Picking a crystal by its elastic constant C13 among crystals of space group P3m1

We search 8 crystals of space group P3m1 for an elastic constant C13 of 105.48 GPa, within 3.00 GPa, calculating one candidate after another with SevenNet-l3i5 in SevenNet 0.13.0. For each candidate, the volume per atom is already known from earlier calculations, as listed here.

| candidate | volume per atom (Å³) |
|---|---|
| Co2Ni2GeSn | 12.85 |
| AlGaIn2N4 | 13.59 |
| ZrSiC2 | 13.56 |
| WSiC2 | 11.49 |
| Ti3Al2Mo3C4 | 12.58 |
| Ta2CrWP4 | 14.90 |
| Ti3Nb3Al2C4 | 13.23 |
| Zr3AlMo2N6 | 11.16 |

Earlier results for crystals of space group P3m1 show that those with a larger volume per atom mostly have a lower elastic constant C13. We use this to choose the next candidate. For Ti3Nb3Al2C4, the first candidate, the elastic constant C13 is 116.10 GPa. Since that is too high, we choose AlGaIn2N4, with a larger volume per atom of 13.59 Å³, and obtain 82.89 GPa. Too low, which points to a smaller volume per atom. ZrSiC2, at 13.56 Å³, gives 86.13 GPa. So here is where the search ends. Going by the results so far and the rule we searched with, the crystal we want should have a volume per atom between 13.23 Å³ and 13.56 Å³. None of the untried candidates falls in that window. The closest we got was Ti3Nb3Al2C4, at 116.10 GPa.